This search asks which pressure gives Na2Au2TeSe (P4mm) a volume per atom of 23.3 Å³, with a tolerance of 0.1 Å³. The answer comes from a series of calculations with PET-MAD-S 1.6 in UPET. Only 0, 0.5, 1 and 1.5 GPa are available as settings for the runs, and any answer must be chosen from among them.

To get started, we calculate at 0 GPa and obtain 23.6 Å³.

Since the result so far is too high and since pressure lowers the volume per atom, the sensible next step is 1 GPa. Running it gives 23.0 Å³.

If we draw a straight line through the two most recent results, it meets the target near 0.50 GPa. We therefore run at 0.5 GPa, the closest available setting, and get 23.3 Å³.

That result is close enough to the target, 23.3 Å³, and the search ends after three runs.